Setting the band gap of YGaInN3 (C2/m) by adjusting the pressure

The aim is to find the pressure giving YGaInN3 (C2/m) a band gap of 0.890 eV, accurate to 0.030 eV. Each run is a PBEsol calculation in VASP. Only the settings 0, 3, 6 and 12 GPa are available for runs.

The first run, at 0 GPa, gives 0.633 eV. With the first run at the end of the available range and its result too low, the search can only move one way. Next is 6 GPa, which gives 0.809 eV. The direction was right but the step too short. A run further on, at 12 GPa, gives 0.972 eV. The search ends without a match. 6 GPa and 12 GPa are adjacent settings whose results bracket 0.890 eV, yet both fall outside the tolerance. 6 GPa comes closest, giving 0.809 eV. Interpolating linearly between them puts the target at roughly 9.0 GPa.

For reference, all runs are set out here in chronological order.

```
pressure (GPa)	band gap (eV)
0	0.633
6	0.809
12	0.972
```